# Finding a crystal with a given effective electron mass among crystals that contain scandium

Here the question is which of 13 crystals that contain scandium reaches an effective electron mass of 0.94 mₑ within 0.03 mₑ, answered by calculating one candidate at a time with WC in SIESTA.

Listed below is the band gap for each candidate, as known from earlier calculations.

```
candidate  structure  band gap (eV)
NaSc2AgO4       C2/m            2.3
ScZnAlO4         R3m            3.3
ScZnInO4         R3m            1.8
ScCuNF          P3m1            0.9
Sc5InN6           Cm            1.0
Sc2GaN3       I4/mmm            0.3
ScInN2          R-3m            1.8
ScAl2BiO6         R3            2.7
La2ScAlO6       C2/m            3.9
Y2ScAlO6        C2/m            4.2
Sc2AlGaO6         R3            4.6
Sc4In3N7         R3m            0.8
Sc2HfO5       Cmc2_1            4.6
```

In earlier results for crystals that contain scandium, a larger band gap usually came with a larger effective electron mass. Candidates were selected with this in mind.

Calculation starts with ScInN2, which gives 0.66 mₑ. Below target. Next is ScAl2BiO6, chosen for its larger band gap (2.7 eV), with the result 0.54 mₑ. Against the expectation from the band gap, ScAl2BiO6 moves the result away from the target, showing that other factors matter as well. Since the value falls short, a candidate with a larger band gap comes next. That is Y2ScAlO6 (4.2 eV), which gives 0.92 mₑ. Because this result lies within the tolerance, this crystal is the one sought, identified after three runs.